Identification among crystals that contain arsenic of a crystal with a given Debye temperature

The question addressed here is which of 11 crystals that contain arsenic reaches a Debye temperature of 274.5 K, with a tolerance of 8.0 K. It is answered by calculating the Debye temperature with SevenNet-0 in SevenNet 0.13.0, candidate by candidate. Earlier calculations provide the mean nearest-neighbour distance for every candidate, as given in the following table.

```
candidate   structure  mean nearest-neighbour distance (Å)
Al3SbAsP           Cm                                2.446
Al2In3BAs6         Cm                                2.400
TaNb5As2P4       Imm2                                2.552
In6As5P            Cm                                2.633
Li2NbAsO6          R3                                1.932
Zn2SnPbAs4       Ama2                                2.556
GaAs        rock salt                                2.679
In3AsO6            R3                                2.100
In3SbAsP         P3m1                                2.654
In5As4P           I-4                                2.629
MnCoAs4          P2/m                                2.376
```

Among crystals that contain arsenic, earlier results indicate that a larger mean nearest-neighbour distance mostly goes with a lower Debye temperature. The choice of candidates follows this trend. For the first candidate, TaNb5As2P4, the calculation yields 374.5 K. That is too high, so the next candidate has a larger mean nearest-neighbour distance: GaAs, at 2.679 Å. It gives 277.7 K. The search ends with GaAs, which gives 277.7 K and thus lies within the tolerance. In all, two runs were made.